## Screening crystals of space group R3m by volume per atom

Calculations in the unnamed plane-wave code with r2SCAN give the volume per atom of one candidate at a time. The search covers 11 crystals of space group R3m. The target is 11.460 Å³, within 0.700 Å³. The mean atomic mass of each candidate is already known:

| candidate | mean atomic mass (u) |
|---|---|
| Tl3AsS3 | 112 |
| In7Sb2As4P | 98 |
| AlInSbP | 74 |
| NbRe3Te4S4 | 108 |
| Be3HgTe2S2 | 68 |
| NaMoSO | 42 |
| ZnAlSbTe | 85 |
| Si7Pb | 50 |
| Al2Ga3N5 | 33 |
| GaN | 42 |
| NbWC | 96 |

Among crystals of space group R3m, a higher mean atomic mass mostly goes with a larger volume per atom. Earlier results show this. We use it to pick the next candidate.

The first candidate is ZnAlSbTe. Its volume per atom comes out at 29.037 Å³. Above target, so the search turns to a lower mean atomic mass. Al2Ga3N5 has 33 u and gives 10.994 Å³. This is within the tolerance. It is the crystal we were looking for.